## Picking out a crystal with the right minimum optical phonon frequency from crystals of space group I-4

Here we search among 11 crystals of space group I-4 for a minimum optical phonon frequency of 40 cm⁻¹. A result within 7 cm⁻¹ counts as a match. We calculate the candidates one after another with PBEsol in Quantum ESPRESSO 7.5. For each candidate, the mean atomic mass is already available. The table below lists it.

```
candidate   mean atomic mass (u)
ZnIn2S4                       60
Al2HgTe4                     109
AlPSe4                        62
Ga2CdSe4                      81
ZnCu2GeSe4                    73
BPSe4                         60
ZnAl2Se4                      62
BNO4                          15
BPO4                          18
AlIn4SbP4                     73
BPS4                          28
```

Among crystals of space group I-4, a higher mean atomic mass mostly goes together with a lower minimum optical phonon frequency, as earlier results show. This gives us a useful hint for choosing the next candidate.

1. To begin, we calculate Ga2CdSe4 and obtain a minimum optical phonon frequency of 63 cm⁻¹.
2. To bring the value down, a crystal with a higher mean atomic mass is needed. Al2HgTe4, with a mean atomic mass of 109 u, gives 42 cm⁻¹.

This lies close enough to 40 cm⁻¹, so the search ends with this crystal after two runs.